For YCuSO (Pmm2), the pressure that brings the volume per atom to 15.243 Å³ within 0.100 Å³ was sought through calculations with PBEsol in GPAW 26.7.0. Calculations can be performed only at the following settings: 0, 5, 10, 15 and 20 GPa.

The search was begun at 0 GPa, where 16.607 Å³ was obtained.

The result up to this point was too high. This, together with the fact that pressure lowers the volume per atom, led to 10 GPa being calculated next, and 15.218 Å³ was obtained. The value agrees with the target of 15.243 Å³ within the tolerance, and the search was therefore stopped after two runs.